This search looks for the biaxial strain in the (001) plane that gives TaVMoSi6 (P2) a strain normal to the plane of −0.57 %, within 0.10 %. All runs use PBE in GPAW. The available settings are -2.4, -1.2, +1.2 and +2.4 %. No others can be run.

The search starts at −1.2 %, which gives 0.62 %.

Current value: too high. Since a crystal that is stretched in a plane usually gets thinner across it, the search moves toward +1.2 %. The run at +1.2 % gives −0.55 %.

This is close enough. The search is complete after two runs.